# The band gap of films that contain zinc and the closest match to a target

A band gap of 1.2 eV, within 0.1 eV, is the target for a search among 11 films that contain zinc. The calculations use PBE in GPAW, one candidate after another. Each candidate's mean nearest-neighbour distance, as found in earlier calculations, appears in the table below.

| candidate | crystal structure | film | mean nearest-neighbour distance (Å) |
|---|---|---|---|
| Zn3Se2S(10-10) | P6_3mc | 10.3 Å | 2.38 |
| Zn2CdSeS2(100) | Imm2 | 8.0 Å | 2.37 |
| MgZn2O3(010) | Imm2 | 9.8 Å | 1.94 |
| Zn4TeSeS2(010) | Cm | 10.1 Å | 2.38 |
| YZnAsO(100) | P4/nmm | 4.0 Å | 2.28 |
| Li3ZnSn(11-20) | R3m | 6.8 Å | 2.72 |
| Zn3Te2Se(11-20) | P3m1 | 8.5 Å | 2.53 |
| CaZn2As2(11-20) | P-3m1 | 6.3 Å | 2.59 |
| Zn2Cu5Au3(110) | – | 10 Å, Zn at the surface | 2.65 |
| CdZnS2(11-20) | R3m | 4.0 Å | 2.32 |
| Zn3Te2S(100) | I-4m2 | 4.2 Å | 2.44 |

For films that contain zinc, earlier results link a larger mean nearest-neighbour distance to a smaller band gap in most cases. The choice of the next candidate follows this trend. For the first candidate, Zn3Te2Se(11-20), the band gap comes out as 1.7 eV. To lower the result, a crystal with a larger mean nearest-neighbour distance is taken: Zn2Cu5Au3(110) (2.65 Å). Its result is 0.0 eV. Drawing a straight line through the last two results gives a mean nearest-neighbour distance of about 2.57 Å. CaZn2As2(11-20), with 2.59 Å, lies nearest and yields 0.6 eV. The search ends without a match. From the results so far and the rule that guided the search, the wanted crystal should have a mean nearest-neighbour distance between 2.53 Å and 2.59 Å, yet no untried candidate falls in that range. The closest result was 1.7 eV, for Zn3Te2Se(11-20).